For SiC (P6_3mc), the pressure is varied until the density comes to 3.154 g/cm³ within 0.010 g/cm³. Runs use SIESTA 5.4.2 with vdW-DF. The available settings are 0, 5, 10 and 15 GPa. Runs at other settings are not possible.

The search starts at 0 GPa with a result of 3.080 g/cm³. The value is too low, and pressure raises the density. The next setting is therefore 10 GPa, with a result of 3.223 g/cm³. The linear estimate from the last two runs is about 5.2 GPa. The next run uses the nearest available setting, 5 GPa, and gives 3.153 g/cm³. That is close enough to 3.154 g/cm³, and no further runs are made.